# Finding the pressure at which Fe2Co2N (P4/mmm) reaches a target density

The question: at which pressure does the density of Fe2Co2N (P4/mmm) reach 7.934 g/cm³, within 0.020 g/cm³? We answer it with PBE calculations in Quantum ESPRESSO 7.5. The setting is limited to a fixed set. It can take 0, 2.5, 5, 7.5 and 10 GPa, and nothing in between.

Starting at 5 GPa gives 7.851 g/cm³. The value so far is too low. Since pressure raises the density, the next setting is 10 GPa. It gives 8.019 g/cm³. From the last two runs, a linear estimate gives about 7.5 GPa. The closest setting we can use is 7.5 GPa. This gives 7.936 g/cm³. That is close enough to 7.934 g/cm³. We stop here.